### Screening films with (11-20) faces by ionisation energy

The aim was to find which of 13 films with (11-20) faces had an ionisation energy of 5.581 eV, within 0.060 eV. The ionisation energy was calculated for one candidate at a time with PBEsol+D3(BJ) in GPAW. The geometries came from an earlier relaxation with PBEsol. For reference, the candidates' band gaps from earlier calculations were as follows.

```
candidate            crystal structure                     film  band gap (eV)
Ga4Sb2AsN(11-20)                     –    8 Å, N at the surface           0.32
MgZn3O4(11-20)                    P3m1                    4.9 Å           1.89
Mg4AlSb(11-20)                    R-3m                    4.7 Å           0.40
AlAs(11-20)                   wurtzite                   10.0 Å           1.53
GaInP2(11-20)                     P3m1                    4.0 Å           1.88
In20As3P15N2(11-20)                  –   10 Å, N at the surface           0.82
Ge3Sn(11-20)                      P3m1          8.3 Å, H-capped           1.11
Al2PN(11-20)                       R3m                    5.2 Å           0.77
MgZn2SeS2(11-20)                  P3m1                    5.9 Å           2.53
Ga3As2N(11-20)                    P3m1                    5.6 Å           0.63
In2TeC(11-20)                      R3m                    7.9 Å           0.70
Li2BrF(11-20)                        –    8 Å, F at the surface           4.88
In4AsP3(11-20)                       –  10 Å, As at the surface           0.96
```

Among films with (11-20) faces, a larger band gap had mostly gone with a higher ionisation energy in earlier results. The search used this as a guide, within films with (11-20) faces only.

1. Candidate 1, Al2PN(11-20), gave an ionisation energy of 5.225 eV.
2. Too low. A larger band gap was sought, and AlAs(11-20), at 1.53 eV, gave 5.365 eV.
3. The last two results, joined by a straight line, pointed to a band gap of about 2.70 eV. Among the remaining crystals, MgZn2SeS2(11-20) was closest at 2.53 eV, giving 5.982 eV.
4. From the last two points, a straight line gave about 1.88 eV for the band gap at the target. GaInP2(11-20), with 1.88 eV, was nearest among those left and gave 5.600 eV.

This crystal met the target, so the search stopped here.